# Which of the crystals of space group P4/mmm has the wanted volume per atom?

The goal is a volume per atom of 33.556 Å³, within 1.000 Å³. There are 10 crystals of space group P4/mmm to choose from, and each is calculated with PBE+D3(BJ) in CP2K 2026.2 only when needed. For every candidate, the mean atomic mass is already available:

| candidate | mean atomic mass (u) |
|---|---|
| SrMgF4 | 31 |
| CuPbPF | 80 |
| Sr2TeSe | 95 |
| Na2ClF | 25 |
| NaLiCl2 | 25 |
| Cs6IBrO2 | 104 |
| CsRbI2 | 118 |
| Al2AsN | 36 |
| CsRbCl2 | 72 |
| RbKSn2I6 | 112 |

In earlier results for crystals of space group P4/mmm, crystals with a higher mean atomic mass mostly show a larger volume per atom. That is the rule used here to select candidates.

1. The search begins with RbKSn2I6, whose volume per atom is 47.816 Å³.
2. With the value above the target, CuPbPF is chosen for its lower mean atomic mass of 80 u. It yields 18.905 Å³.
3. Next, a linear estimate from the last two results gives a mean atomic mass of about 96 u, so Sr2TeSe (95 u) is calculated. It gives 33.472 Å³.

That is within the tolerance, so this crystal is the answer, found after three runs.